Calculations with PBE in GPAW 26.7.0 are used to find, among 10 films with (11-20) faces, one whose ionisation energy is 4.657 eV within 0.070 eV. Candidates are taken one at a time. The geometries were taken from an earlier relaxation with PBEsol.

Previous calculations give the band gap for each of the candidates. These values are set out in the table that follows.

```
candidate,crystal structure,film,band gap (eV)
Al2SbP(11-20),R3m,4.1 Å,1.87
HgSnN2(11-20),R3m,7.1 Å,0.35
NaBiSe2(11-20),R3m,4.9 Å,1.45
Si2GeSnC2(11-20),P3m1,7.0 Å,0.15
MgGeSe3(11-20),R3c,6.6 Å,1.25
HfSiC2(11-20),R3m,8.2 Å,0.74
TiSi3C4(11-20),P3m1,7.8 Å,0.76
In3Sb2P(11-20),P3m1,6.7 Å,0.37
LiAlO2(11-20),R-3m,5.6 Å,3.49
Al3In2B5N10(11-20),–,"7 Å, In at the surface",0.69
```

Among films with (11-20) faces, a larger band gap has mostly gone with a higher ionisation energy in earlier results, and the choice of candidates is guided by this.

First, NaBiSe2(11-20) is calculated, giving an ionisation energy of 5.364 eV. The result is above the target, which points to a crystal with a smaller band gap. In3Sb2P(11-20), whose band gap is 0.37 eV, gives 4.677 eV. This crystal matches the target within the tolerance and is the one sought.